## Picking a candidate from point defects in crystals that contain molybdenum by gap between filled and empty levels

Among 12 point defects in crystals that contain molybdenum, we want one whose gap between filled and empty levels is 0.642 eV, within 0.050 eV. The gap between filled and empty levels is calculated for each candidate in turn, with r2SCAN in VASP. From earlier calculations, the candidates have the following values of change in volume per atom:

```
candidate	crystal structure	defect	change in volume (%)
Na2MoO4	spinel	F-doped, cell of 28 atoms	0.4
WMoO6	P4mm	Cr-doped, cell of 32 atoms	-1.3
W3MoO12	Pmm2	V-doped, cell of 32 atoms	-0.7
WMoSi4	P2	8.33% P	0.2
WMo2Si6	C222	Ta-doped, cell of 36 atoms	0.6
Mg3MoN4	Pmn2_1	S-doped, cell of 32 atoms	3.9
NiMoO4	P2/c	Cu-doped, cell of 24 atoms	0.5
Zn3MoN4	Pmn2_1	O-doped, cell of 32 atoms	0.3
MoPO5	P4/n	5% N	0.8
ZnMoO4	P2/c	Hg-doped, cell of 24 atoms	5.1
K2MoO4	spinel	25% V	-0.8
CaMoO4	I4_1/a	6.25% N	0.8
```

Earlier work on point defects in crystals that contain molybdenum gives a useful rule of thumb: larger change in volume per atom, mostly larger gap between filled and empty levels. That is what steers the next pick. For the first candidate, Cr-doped WMoO6, the gap between filled and empty levels is 0.000 eV. The result is below target, so a larger change in volume per atom is called for. Cu-doped NiMoO4 has 0.5 % and comes out at 0.351 eV. We fell short, so the next pick has a larger change in volume per atom. That is MoPO5 with 5% N, with 0.8 %, giving 0.631 eV. That matches the target of 0.642 eV, and the search ends with this crystal.